Selecting from point defects in crystals that contain thallium by defect formation energy

Target: a defect formation energy of 2.398 eV, within 0.060 eV. Candidates: 8 point defects in crystals that contain thallium. Method: PBEsol in Quantum ESPRESSO, one candidate per run.

Earlier calculations give the outward shift of the neighbours of each candidate:

```
candidate,crystal structure,defect,mean outward shift of neighbours (Å)
TlPd5As,P4/mmm,"Tl vacancy, cell of 27 atoms",-0.048
VTlAgF6,F-43m,"Tl vacancy, cell of 35 atoms",0.112
InTlS2,R-3m,"S vacancy, cell of 27 atoms",-0.038
TlCu2Te2,I4/mmm,"Cu-on-Tl antisite, cell of 25 atoms",0.014
InTlN2,P3m1,"Tl-on-In antisite (site 2 of 2), cell of 32 atoms",0.072
Li3TlTe3,Pm-3m,"Te vacancy, cell of 27 atoms",0.198
InTlSe2,I4/mcm,"Tl-on-In antisite, cell of 32 atoms",0.072
LaTlHg2,Heusler,"Tl vacancy, cell of 31 atoms",-0.280
```

Earlier results for point defects in crystals that contain thallium show that a larger outward shift of the neighbours mostly goes with a lower defect formation energy. This guides the choice.

The search begins with the Tl-on-In antisite in InTlSe2, which gives 1.000 eV.

Below the target, the search moves to a smaller outward shift of the neighbours and takes the Tl vacancy in TlPd5As (-0.048 Å). This gives 2.704 eV.

The last two results suggest, by a linear estimate, an outward shift of the neighbours of about -0.026 Å. The S vacancy in InTlS2 is closest among those left, at -0.038 Å. It yields 2.392 eV.

The result is close enough to 2.398 eV, so this is the crystal looked for.